How the pressure sets the volume per atom of RuO2 (rutile)

The aim here is to find the pressure at which RuO2 (rutile) has a volume per atom of 10.09 Å³, to within 0.02 Å³, using WC in SIESTA 5.4.2. We can run calculations at 0, 3, 6 and 9 GPa, and at no other settings.

The search begins at 0 GPa, with a result of 10.38 Å³. It is well established that pressure lowers the volume per atom. With the current value too high, the sensible next choice is 3 GPa, and it yields 10.28 Å³.

A linear estimate from the last two results puts the target near 8.7 GPa. We therefore run at 9 GPa, the closest available setting, and obtain 10.08 Å³. This is close enough to the target of 10.09 Å³, within the tolerance, and the search ends after three runs.

The runs discussed so far are gathered below, listed in the sequence in which they were done.

```json
[
  {"pressure (GPa)": 0, "volume per atom (Å³)": 10.38},
  {"pressure (GPa)": 3, "volume per atom (Å³)": 10.28},
  {"pressure (GPa)": 9, "volume per atom (Å³)": 10.08}
]
```